### SrTiO3 (R3m): finding the biaxial strain in the (11-20) plane that gives a target volume per atom

Using rev-vdW-DF2 in CP2K, we searched for the biaxial strain in the (11-20) plane at which SrTiO3 (R3m) has a volume per atom of 12.573 Å³, within 0.020 Å³. Only 0, +0.75, +1.5 and +2.25 % are available as settings for the runs.

A first calculation at 0 % yields 12.170 Å³. The current result is too low. Because stretching a crystal usually gives it more volume, the search moved to +1.5 %, which gave 12.430 Å³. A straight line through the last two runs points to about +2.33 %. The run at +2.25 %, the nearest setting, gives 12.575 Å³. At +2.25 %, the value of 12.575 Å³ meets the target of 12.573 Å³.